## Finding a given band gap among crystals that contain tellurium

To find which of 15 crystals that contain tellurium comes within 0.08 eV of a band gap of 0.69 eV, I ran revPBE in FLEUR MaX-R8.1 for one candidate at a time. The crystal structures had been relaxed with PBEsol before these calculations.

The mean atomic mass of each candidate is already known and is listed below.

\begin{tabular}{lr}
\hline
candidate & mean atomic mass (u) \\
\hline
Ca4TeS3 (Pm-3m) & 48.01 \\
TlAuTe2 (I-4m2) & 164.14 \\
Cs2TeCl6 (Fm-3m) & 67.35 \\
Ge3SnTe4 (Cmmm) & 105.88 \\
InGeBiTe4 (I-4m2) & 129.55 \\
GeSnTe2 (P4/mmm) & 111.63 \\
CdTe (zinc blende) & 120.00 \\
ZnTe (zinc blende) & 96.49 \\
B2Te5 (I4/m) & 94.23 \\
RhTe2 (Pa-3) & 119.37 \\
ZnPbTe2 (P-4m2) & 131.94 \\
HgZnTe2 (P-4m2) & 130.29 \\
HgPb2Te2S (P3m1) & 150.38 \\
Cd2HgTe2S (P3m1) & 118.78 \\
Zn3CdTe4 (Cm) & 102.37 \\
\hline
\end{tabular}

For crystals that contain tellurium, earlier results show a smaller band gap mostly in those with a higher mean atomic mass. The search follows this.

1. For ZnPbTe2, the first candidate, the result is 0.31 eV.
2. The result is below the target, so I took Cd2HgTe2S, with a lower mean atomic mass of 118.78 u. It gives 0.00 eV.
3. Contrary to expectation from mean atomic mass, the result for Cd2HgTe2S lies further from the target. The search continues with another candidate. Since the value is too low, the next choice is B2Te5, whose mean atomic mass is lower at 94.23 u. The result is 0.65 eV.

This is the crystal I was looking for, so the search ends here.